## Matching a wanted formation energy with one of the crystals of space group R3m that contain nitrogen

We look for a formation energy of -0.78 eV/atom, within 0.04 eV/atom, among 11 crystals of space group R3m that contain nitrogen, calculating one candidate at a time with PBE in VASP. Each candidate's volume per atom is known from earlier calculations and is shown below.

<table>
<tr><th>candidate</th><th>volume per atom (Å³)</th></tr>
<tr><td>AlGaIn2As3N</td><td>23.0</td></tr>
<tr><td>ZrTaCN</td><td>11.8</td></tr>
<tr><td>Ga2AsN</td><td>17.4</td></tr>
<tr><td>VWCN</td><td>9.9</td></tr>
<tr><td>HfGe2N4</td><td>11.5</td></tr>
<tr><td>InAlN2</td><td>13.2</td></tr>
<tr><td>Sc4Al2GaN7</td><td>10.4</td></tr>
<tr><td>Al2GaB2N5</td><td>9.0</td></tr>
<tr><td>B5P4N</td><td>10.6</td></tr>
<tr><td>ScAl2In2N5</td><td>13.6</td></tr>
<tr><td>Ga2In3AsN4</td><td>16.6</td></tr>
</table>

Earlier results for crystals of space group R3m that contain nitrogen show that those with a larger volume per atom mostly have a higher formation energy. We use this to guide the choice.

The calculation for VWCN, the first candidate, gives -0.34 eV/atom. Too high. We pick a crystal with a smaller volume per atom, Al2GaB2N5 (9.0 Å³), and get -0.79 eV/atom. That matches -0.78 eV/atom closely enough, and we have found our crystal.